## Finding the biaxial strain in the (0001) plane that gives TiNiCl6 (R3) the wanted volume per atom

Target for TiNiCl6 (R3): a volume per atom of 21.563 Å³, within 0.100 Å³. I change the biaxial strain in the (0001) plane and calculate each setting with rev-vdW-DF2 in VASP 6.6.1. The settings open to me are -3, -1.5, 0, +1.5 and +3 %, and nothing else.

First setting tried: +1.5 %. Result: 22.600 Å³. Result is too high. From physics, stretching a crystal usually gives it more volume. Next I ran -1.5 %, and it gave 21.536 Å³. That matches 21.563 Å³ within tolerance. Done.